This section locates the strain along [100] under uniaxial stress at which the calculated volume per atom of AlGaAsP (Cm) equals 21.639 Å³, within 0.020 Å³. All runs use PBEsol in the unnamed code. Runs can be carried out only at -1.5, 0, +1.5 and +3 %, with no intermediate settings.

Starting from +3 %, the calculation gives 21.816 Å³.

+1.5 % is chosen next because the value is too high and stretching a crystal usually gives it more volume. This run gives 21.649 Å³. This lies within the tolerance, and the search ends after two runs.